We seek the biaxial strain in the (0001) plane at which GaIn3Te2Se2 (P3m1) has a density of 5.65 g/cm³, within 0.01 g/cm³. The answer comes from LDA calculations in CP2K. The calculations can be done at 0, +0.8, +1.6 and +2.4 % only.

A first run at 0 % gives 5.70 g/cm³.

The value so far is too high. It is known that stretching a crystal usually lowers its density. The next run therefore used +1.6 % and gave 5.58 g/cm³.

The last two runs suggest, on a straight line, about +0.67 %. So the next run is at +0.8 %, the nearest setting. It gives 5.64 g/cm³.

The result lies within the tolerance. No further runs are needed.

All runs described above are listed here in order.

| strain (%) | density (g/cm³) |
|---|---|
| 0 | 5.70 |
| 1.6 | 5.58 |
| 0.8 | 5.64 |